At which thickness of a film with (0001) faces does the ionisation energy of SnO2 (P3_221) reach 7.469 eV, within 0.020 eV? Calculations with PBE in the unnamed plane-wave code can answer this. Runs were possible at a fixed set of settings only. These were 6.4, 8.5, 10.6 and 12.8 Å.

A first calculation at 6.4 Å gives 8.017 eV. The search began at an extreme setting. The result came out too high. Only settings on one side can bring it down, so 8.5 Å is next. The new value is 7.519 eV. The change helped but fell short. A run further along, at 10.6 Å, gives 7.467 eV. The value is within the tolerance. No further runs are needed.